To find the thickness of a film with (101) faces that gives Tl2Au (I4/mcm) a mean nearest-neighbour distance of 2.8391 Å within 0.0050 Å, I ran PBEsol calculations in the unnamed plane-wave code. We can only run the calculations at 4.4, 6.7, 8.9 and 11.1 Å.

The first setting is 4.4 Å. The result is 2.7881 Å.

With the first run at the limit of the range giving a value that was too low, every remaining setting lies on one side of it. Next in line was 6.7 Å, which gave 2.8372 Å. That is close enough to 2.8391 Å, so no further runs are needed.